The aim is a minimum direct gap of 1.811 eV for WSeS (Cm), within 0.006 eV, and the strain along [010] under uniaxial stress needed for it is determined by calculation (GFN1-xTB, tblite). Runs are possible at -1.5, 0, +1.5 and +3 % and at no other settings.

A first run was made at -1.5 %, giving 1.750 eV. Since the first run, at an extreme setting, gave a value that was too low, the settings on one side only are left. The next run is made with 0 %, giving 1.811 eV. The value is accepted, since it falls within the tolerance of the target. The search ends after two runs.